Here we search 8 crystals of space group Pmn2_1 that contain nitrogen for one with a density of states near the Fermi level of 0.447 states/eV per atom, accepting a deviation of 0.020 states/eV per atom. The calculations, made one candidate at a time, use PBEsol in VASP.

The table below lists the volume per atom of each candidate, as known from earlier calculations.

| candidate | volume per atom (Å³) |
|---|---|
| GaInSbN | 19.2 |
| ZrTiN | 13.9 |
| HfTiN | 13.6 |
| VWN2 | 11.1 |
| TiWN | 11.8 |
| Ga2AsN | 16.3 |
| GaBSbN | 14.7 |
| ZrHfN | 15.4 |

For crystals of space group Pmn2_1 that contain nitrogen, earlier results suggest a simple rule: where the volume per atom is larger, the density of states near the Fermi level is mostly lower. We let this rule guide the search.

The first candidate is VWN2, with a calculated density of states near the Fermi level of 0.638 states/eV per atom.

Since the value is too high, the next candidate should have a larger volume per atom. We take HfTiN (13.6 Å³) and find 0.454 states/eV per atom.

This is the crystal we were looking for, and the search ends here after two runs.